To find which of 8 elemental crystals reached a basal-plane Drude plasma energy of 6.17 eV, within 0.20 eV, candidates were calculated singly with PBE in SIESTA 5.4.2.

For each candidate, the Fermi velocity was known from previous calculations. These values are collected in the following table.

| candidate | structure | mean Fermi velocity (×10⁵ m/s) |
|---|---|---|
| Li | hcp | 7.657 |
| Sn | I4_1/amd | 12.462 |
| Ca | hcp | 3.684 |
| Pb | hcp | 11.135 |
| Ag | hcp | 13.609 |
| Os | hcp | 7.681 |
| Lu | hcp | 2.938 |
| In | I4/mmm | 14.381 |

For elemental crystals, earlier results suggested that a higher Fermi velocity usually meant a higher basal-plane Drude plasma energy, so the search followed that lead. First came Sn, and its basal-plane Drude plasma energy turned out to be 9.24 eV. With the result too high, the next pick was Li, whose Fermi velocity was lower at 7.657 ×10⁵ m/s. It gave 6.52 eV. That was too high, so the next candidate had a lower Fermi velocity: Ca, with 3.684 ×10⁵ m/s. It gave 3.27 eV. The search ended without a match. Judging by the results so far and the rule that had guided the search, the crystal we wanted should have had a Fermi velocity between 3.684 ×10⁵ m/s and 7.657 ×10⁵ m/s, yet none of the untried candidates fell in that range. The closest result, after three runs, was that of Li, at 6.52 eV.